# Selecting a crystal with a target band gap from films that contain aluminium

We searched 12 films that contain aluminium for a crystal whose band gap equals 0.399 eV to within 0.070 eV, calculating one candidate at a time with PBE in VASP. Values of the mean nearest-neighbour distance from earlier calculations are given for all candidates in the table that follows.

```
candidate	crystal structure	film	mean nearest-neighbour distance (Å)
Al2GaP3(010)	Cc	11.7 Å	2.36
Al2PN(11-20)	P3m1	7.0 Å	1.97
Al4GaP5(100)	I-4m2	7.8 Å	2.35
Al2GaAsP2(11-20)	P3m1	3.9 Å	2.33
Al2NiCu2Ag(110)	P4mm	6.4 Å	2.52
Al5As3P2(110)	–	10 Å, P at the surface	2.41
Al5As2P3(11-20)	R3m	7.9 Å	2.37
AlGaTlP3(010)	Imm2	6.0 Å	2.42
Al6As5P(010)	Cm	6.0 Å	2.43
AlBPN(11-20)	P3m1	9.5 Å	1.72
Al3Sb2As(11-20)	P3m1	4.3 Å	2.54
Al4GaAsP4(010)	Cm	3.9 Å	2.32
```

The choice was guided by earlier results for films that contain aluminium, in which a larger mean nearest-neighbour distance mostly went with a smaller band gap.

The initial candidate, Al5As2P3(11-20), gave a band gap of 1.288 eV. As the last result was too high, the search moved to a larger mean nearest-neighbour distance and took Al2NiCu2Ag(110) (2.52 Å), giving 0.000 eV. Fitting a straight line to the last two points gave a mean nearest-neighbour distance of roughly 2.47 Å for the target. The candidate nearest to this, Al6As5P(010) (2.43 Å), gave 0.398 eV. This matched the target of 0.399 eV within the tolerance, so this crystal was the one being looked for.